Which biaxial strain in the (0001) plane gives Mg2SiGeO6 (R3) a band gap of 4.386 eV, within 0.020 eV? We find out by calculation with PBE in CP2K 2026.2. Structure relaxation was done separately, with PBEsol. Only the settings -0.5, 0, +0.5 and +1 % are open to us.

We begin at 0 %. The result is 4.625 eV.

We are above the target. To learn the direction, a second run is needed. At +0.5 % it gives 4.506 eV.

By a linear estimate, the target lies at about +1.00 %. The nearest setting available is +1 %, which yields 4.385 eV.

That result is close enough to the target of 4.386 eV. The search stops here.